For Si4Ge3Sn (Pmm2), we look for the biaxial strain in the (010) plane giving a mean nearest-neighbour distance of 2.4449 Å, accepting results within 0.0020 Å. The calculations use r2SCAN in VASP. The workflow supports runs at the following settings only: 0, +1.5, +3 and +4.5 %.

The first run, at +3 %, gives 2.4493 Å.

At this point the result is too high. It is known that stretching a crystal usually moves its atoms apart, so the search moves to 0 %, obtaining 2.4253 Å.

The target lies between the results at 0 % and +3 %, so the next run is at +1.5 %, between the two. It gives 2.4372 Å.

Between +1.5 % and +3 %, which are neighbours among the available settings, the result passes through 2.4449 Å without either run landing within the tolerance. The closest result is 2.4493 Å, from +3 %. Interpolating linearly gives an estimate of about +2.5 %.